Calculations with PBEsol in Quantum ESPRESSO 7.5 are used to determine the biaxial strain in the (001) plane at which the density of Ta3VO10 (Pm) equals 6.708 g/cm³, within 0.020 g/cm³. Only a limited set of settings is available for the calculations, namely -3, -1.5, 0, +1.5 and +3 %.

The first run, at -3 %, gives 6.957 g/cm³. It is known that stretching a crystal usually lowers its density. With the current value too high, the setting is therefore moved to -1.5 %, and 6.833 g/cm³ is obtained. If the last two points are joined by a straight line, the target is met at roughly 0.0 %. At 0 %, the nearest setting that can be used, the result is 6.707 g/cm³. This value is accepted, as it lies within the tolerance of the target.